Which share of S replaced by Se gives SnS2 (single layer) an ionisation energy of 6.22 eV, to within 0.02 eV? We find out by calculating with LDA in the unnamed code. Here the calculations cover 0, 50, 75 and 100 % and no other settings.

We begin with 0 %, which gives 6.88 eV.

Starting at an end of the range, we get a value that is too high. That leaves one direction to search in. 75 % comes next and gives 6.23 eV. Close enough: the result sits within the tolerance, so the search ends here.